At which biaxial strain in the (001) plane does Ni3Cu3Sn2 (Pm) attain a density of 9.045 g/cm³, within 0.020 g/cm³? The question was addressed by a series of PBE calculations in GPAW. The runs are restricted to the settings -3, -1.5, 0, +1.5 and +3 %.

At 0 %, the first calculation yielded 9.169 g/cm³.
Because stretching a crystal usually lowers its density, a result that is too high indicates on which side the next setting lies. +3 % was therefore run, giving 8.886 g/cm³.
Joining the last two results by a straight line puts the target at roughly +1.3 %. At +1.5 %, the nearest available setting, the result was 9.036 g/cm³.
The required value of 9.045 g/cm³ is reproduced within the tolerance. No further settings were tried.